## Ga3AlAs4 (P-43m): choosing the pressure to reach a target band gap

This section describes a search: at which pressure does the band gap of Ga3AlAs4 (P-43m) come to 1.48 eV, within 0.02 eV? The calculations were done with r2SCAN, using the unnamed plane-wave code. For this question the available settings are 0, 2, 4 and 6 GPa. Intermediate values cannot be run.

Our starting point is 0 GPa, which gives 1.30 eV. Because the first run already sat at the end of the range and came out too low, every remaining setting lies on one side of it. We therefore continued with 4 GPa and obtained 1.58 eV. The last two points, joined by a straight line, suggest about 2.6 GPa. We take the nearest available setting, 2 GPa, which gives 1.49 eV. With this result inside the tolerance, the search is complete. It took three runs in total.